Among 17 crystals of three elements, we looked for one with a density of 1.9 g/cm³, within 0.2 g/cm³. The density was calculated with PBEsol in CP2K 2026.2, candidate by candidate.

The mean atomic mass did not need calculating. It was known for all candidates, as follows.

| candidate | mean atomic mass (u) |
|---|---|
| LiIn2Ru (Heusler) | 84.41 |
| W4MoN5 (P-6m2) | 90.13 |
| MnPdSb (half-Heusler) | 94.37 |
| Nb3Mo3C4 (P4mm) | 61.46 |
| SrAlGe (P-6m2) | 62.41 |
| TiSiO4 (Pmma) | 23.32 |
| Al3NiRu2 (P-3m1) | 56.96 |
| Cd2AgSn (F-43m) | 112.85 |
| HfGe2N4 (Pm) | 54.25 |
| BaPd2Sb2 (P4/mmm) | 118.74 |
| Sr2TiO4 (I4/mmm) | 41.01 |
| CeNi2Ge2 (I4/mmm) | 80.55 |
| SrCu2Si2 (I4/mmm) | 54.18 |
| ZnCd5O6 (P-3m1) | 60.29 |
| NbGaN2 (P3m1) | 47.66 |
| AlInP2 (P-4m2) | 50.94 |
| Al3In2P5 (R3m) | 46.55 |

Earlier results for crystals of three elements showed a pattern. Those with a higher mean atomic mass mostly had a higher density. This guided the choice.

Al3NiRu2 was calculated first. The density was 7.4 g/cm³.

This was too high. We picked TiSiO4, with a lower mean atomic mass of 23.32 u. The result was 1.9 g/cm³.

The target was met by TiSiO4, at 1.9 g/cm³. That took two runs in all.